### The density of states near the Fermi level of crystals of space group P2/m: looking for a target value

The question in this section is which of 9 crystals of space group P2/m has a density of states near the Fermi level of 0.47 states/eV per atom, to within 0.01 states/eV per atom. The density of states near the Fermi level was calculated one candidate at a time with optB88-vdW in CP2K 2026.2. The geometries come from an earlier relaxation with PBE+D3(BJ). The table below gives the mean atomic mass of every candidate, which was known beforehand.

| candidate | mean atomic mass (u) |
|---|---|
| NbInP2I2 | 87.25 |
| NbSnS4 | 56.64 |
| TaPtTe4 | 147.74 |
| ZrSnSe2S2 | 72.00 |
| TaPtS4 | 84.05 |
| HfTaSe4 | 112.55 |
| YNbSe4 | 82.95 |
| TaPtSe4 | 115.32 |
| ZrSnTe4 | 120.06 |

For crystals of space group P2/m, earlier results suggest that a higher mean atomic mass usually goes with a higher density of states near the Fermi level. This trend helped to decide which candidate to try next.

1. For the first candidate, HfTaSe4, the density of states near the Fermi level is 0.35 states/eV per atom.
2. The value is below the target, so the next candidate has a higher mean atomic mass. This is TaPtTe4 (147.74 u), which gives 0.60 states/eV per atom.
3. Based on a straight line through the last two results, the mean atomic mass needed is about 129.44 u. The closest remaining candidate is ZrSnTe4 (120.06 u), giving 0.47 states/eV per atom.

The result is within the tolerance of the target, which means this is the crystal being looked for. The search took three runs.